This section looks for a crystal among 12 crystals that contain barium whose mean nearest-neighbour distance is 2.093 Å, give or take 0.030 Å. Candidates are calculated one by one with r2SCAN+rVV10 in VASP. For guidance, the table below gives the known mean atomic mass of every candidate.

| candidate | mean atomic mass (u) |
|---|---|
| BaMgIn3 (I-4m2) | 101.2 |
| BaPd5 (P6/mmm) | 111.6 |
| BaTaO3 (cubic perovskite) | 73.3 |
| Ba2ZrSnO6 (Fm-3m) | 58.1 |
| BaO (P4/nmm) | 76.7 |
| BaSn2PbO6 (P4/mmm) | 67.8 |
| BaZrN2 (P4/nmm) | 64.1 |
| BaSc2B2O7 (R32) | 30.1 |
| BaF2 (fluorite) | 58.4 |
| BaSrTi2O6 (P4mm) | 41.7 |
| BaGeO3 (cubic perovskite) | 51.6 |
| Ba2NbFeO6 (P4/mmm) | 51.9 |

Earlier work on crystals that contain barium suggests a helpful rule for them: where the mean atomic mass is higher, the mean nearest-neighbour distance is mostly larger as well. This guides the choice.

Our first calculation, for BaPd5, yields 2.776 Å.

That is too high, so we turn to a crystal with a lower mean atomic mass: BaSn2PbO6, whose mean atomic mass is 67.8 u. It gives 2.206 Å.

A straight line through the last two results puts the target at a mean atomic mass of about 59.1 u. Of the remaining candidates, BaF2 (58.4 u) comes closest, and it gives 2.685 Å.

Here the trend fails: BaF2 lands further from the target, so factors other than the mean atomic mass must play a part. The search goes on. Since the result is above the target, the next candidate should have a lower mean atomic mass. We pick BaSc2B2O7 (30.1 u), which gives 1.619 Å.

A linear estimate from the last two results points to a mean atomic mass near 42.7 u. The nearest remaining candidate is BaSrTi2O6, at 41.7 u, which yields 2.099 Å.

That settles it: this is the crystal the search set out to find.